Share of As replaced by Sb as a control parameter for the volume per atom of GaIn4As5 (Imm2)

Aim of this experiment: find the share of As replaced by Sb that brings the volume per atom of GaIn4As5 (Imm2) to 30.8 Å³ (tolerance 0.3 Å³). Method: PBEsol, as implemented in VASP. The runs can only be carried out at the following settings: 0, 40, 60, 80 and 100 %.

Run 1 is made at 40 %. Result: 29.5 Å³.

This is too low, and one point alone does not tell us which way to move. The second run, at 80 %, gives 32.0 Å³.

A straight line through the two latest points gives about 61 %. We run the nearest available setting, 60 %, and get 30.7 Å³.

The search ends at 60 %: the value 30.7 Å³ meets the target of 30.8 Å³, after three runs.